To find the share of S replaced by Se for which the formation energy of NiCuS2 (P3m1) is −0.19 eV/atom (within 0.01 eV/atom), I ran a series of PBEsol calculations in GPAW 26.7.0. Only 0, 16.7, 50, 83.3 and 100 % can be used as settings.

Starting at 0 %, I obtain −0.27 eV/atom. The value from the first run, taken at an end of the range, was too low. The settings left to try all lie on the same side of it. Of these, 16.7 % is next, with a result of −0.23 eV/atom. That moved the result toward the target without reaching it, so the next run was further along, at 83.3 %. It yields −0.16 eV/atom. A straight line through the last two runs reaches the target at about 55 %. The nearest available setting is 50 %, which gives −0.19 eV/atom. The value is within the tolerance, so the search was complete after four runs.